To see at which pressure SrZrAl2O6 (P4/mmm) attains a mean nearest-neighbour distance of 1.9714 Å, within 0.0008 Å, we run a sequence of calculations with PBEsol in the unnamed plane-wave code. The calculations are limited to a fixed set of settings, namely 0, 2, 4 and 6 GPa, and no values in between are available.

We begin at 0 GPa and obtain 1.9768 Å. The value so far is too high. Since pressure usually brings the atoms closer together, the next setting should lie on the side this indicates, and so we take 2 GPa, which gives 1.9711 Å. The result is close enough to the target of 1.9714 Å, and no further runs are needed. Between the runs, by interpolation, precisely 1.9714 Å corresponds to about 1.89 GPa.